**A search over pressure for the wanted density of H4C5 (P2_1/c)**

Take H4C5 (P2_1/c). We change its pressure until the density is 1.42 g/cm³, within 0.01 g/cm³. The calculations are r2SCAN+D3(BJ), done in the unnamed code. Nothing between the listed points is computed. The available settings are 0, 0.5, 1 and 1.5 GPa.

First try: 1 GPa. That gives 1.38 g/cm³. The value came out too low. What we know is that pressure raises the density. So 1.5 GPa is the sensible next step. It gives 1.42 g/cm³. This is close enough to 1.42 g/cm³. We are done, after two runs.